We look for a crystal with a formation energy of −1.4858 eV/atom, give or take 0.0900 eV/atom, among 11 crystals that contain germanium. Each candidate is calculated in turn with PBE in CP2K. Earlier calculations provide the volume per atom of every candidate, as summarized in the following table.

```
candidate	volume per atom (Å³)
TiNiGe (half-Heusler)	15.2
SiGeO4 (Pmn2_1)	8.9
Si2Ge3Pb2C (Pmm2)	24.0
VW2Si5Ge (I4mm)	13.7
GeBi2Te3Se (Imm2)	34.8
ZrTiGe2O6 (R3m)	13.6
Si2Ge3SnPbC (Pmm2)	23.4
HfTiSiGe (Pmmm)	17.1
Si6Ge3C (Cm)	19.2
GeO2 (R32)	19.5
Al3Ge2 (P4/mbm)	18.3
```

Earlier results suggest a useful rule for crystals that contain germanium: those with a larger volume per atom mostly have a higher formation energy. The search followed this rule. First we calculate Si2Ge3Pb2C and obtain 0.3771 eV/atom. Too high, so we move to a smaller volume per atom. The candidate SiGeO4 has 8.9 Å³ and gives −1.9908 eV/atom. A straight-line estimate through the latest two results gives a volume per atom of about 12.1 Å³. Of the candidates not yet calculated, ZrTiGe2O6 lies nearest, at 13.6 Å³, and yields −2.2957 eV/atom. The result for ZrTiGe2O6 moved away from the target, against the rule of thumb, so the volume per atom is not all that counts. We continue the search. Since the value is too low, the next choice is GeO2, with a larger volume per atom of 19.5 Å³. Its result is −1.4611 eV/atom. This is within the tolerance of the target value, so this crystal is the one we wanted and no further candidates need to be checked.